At which biaxial strain in its plane does the film height of Bi2TeSe2 (single layer) come to 7.47 Å, within 0.01 Å? I tried to answer this with PBE+D3(BJ) calculations in CP2K. The settings available to me were limited to -1.5, -0.75, 0, +0.75 and +1.5 %.

The first calculation, at 0 %, comes out at 7.36 Å. That is too low, and one run does not tell me which way to go, so I tried +0.75 % next. It gives 7.30 Å. Drawing a straight line through the last two results, I expect the target near -1.37 %. I ran the closest available setting, -1.5 %, and got 7.47 Å. This falls within the tolerance, and I stopped there.